Among 15 crystals that contain aluminium, one with a longitudinal speed of sound of 8.12 km/s to within 0.20 km/s is sought. Each candidate in turn is calculated with SevenNet-l3i5 in SevenNet. For each candidate the volume per atom is already known from earlier work of this kind and appears in the table that follows.

| candidate | structure | volume per atom (Å³) |
|---|---|---|
| Y2Sc3AlN6 | P3m1 | 12.101 |
| NbAlWC | P-6m2 | 14.201 |
| V6AlP | Pm-3 | 12.955 |
| Na6ZnAlSn | C2/m | 28.354 |
| Sr4Al3GaGe4 | P-6m2 | 25.729 |
| MnAlFe2 | Heusler | 11.464 |
| ScAl3Ga4O12 | R3 | 9.781 |
| Al2SbAs | P3m1 | 26.948 |
| Al3SbAs2O12 | C2 | 15.027 |
| ScAlGa2O6 | Cm | 11.284 |
| Al5NiCu | Cm | 14.499 |
| Sc2ZnAl | P4/mmm | 18.908 |
| Ti2Al9NiPt3 | R3 | 16.494 |
| Al5InSb2As4 | Pmm2 | 26.785 |
| AlB2As3 | Imm2 | 16.149 |

Since earlier results for crystals that contain aluminium mostly pair a larger volume per atom with a lower longitudinal speed of sound, the candidates are chosen accordingly.

The calculation for the first candidate, Sc2ZnAl, yields 5.34 km/s.

This is too low, so a crystal with a smaller volume per atom comes next: ScAl3Ga4O12, with a volume per atom of 9.781 Å³. It gives 8.03 km/s.

This crystal is therefore the one sought, and the search ends.